Goal: a transverse speed of sound of 2.309 km/s, within 0.060 km/s, among 14 crystals that contain iron. Method: MACE-MPA-0 in MACE, applied to one candidate after another.

Previous calculations already give one property for each candidate. That property is the volume per atom. The table shows it.

| candidate | structure | volume per atom (Å³) |
|---|---|---|
| Fe2SbAsS2 | Pc | 15.48 |
| FeCo2Pt | Pmmm | 12.60 |
| Fe4Pt | I4/mmm | 12.81 |
| MnFe2Ni6Pd3 | Pmm2 | 12.57 |
| AlFePdRh | Pmmm | 13.98 |
| ZnFe3N | Pm-3m | 10.73 |
| Cr4Fe3RuN2 | I4/mmm | 10.54 |
| TiFeCoNi | Pmm2 | 12.34 |
| MnFe4Co3 | Cmm2 | 11.56 |
| Fe3CoNi6Pt2 | Pm | 12.10 |
| Fe2SiGe | P2_1 | 11.72 |
| La3Al2FeO9 | Cmmm | 11.47 |
| SrHfFe2O6 | R3 | 12.29 |
| Fe2Ni2PdPt3 | Pmmm | 13.73 |

The trend holds within crystals that contain iron. Earlier results link a larger volume per atom to a lower transverse speed of sound in most cases. So the volume per atom guides the choice.

We start with TiFeCoNi. The result is 2.667 km/s. The last result is too high. So the next candidate has a larger volume per atom: Fe4Pt, at 12.81 Å³. It gives 2.519 km/s. The linear estimate from the last two results is a volume per atom of about 13.48 Å³. Among the remaining candidates, Fe2Ni2PdPt3 is nearest, with 13.73 Å³. The result is 2.512 km/s. Too high. The next choice is AlFePdRh, whose volume per atom is larger, at 13.98 Å³. Its result is 2.273 km/s. This is the crystal we were looking for. Its result matches the target, 2.309 km/s.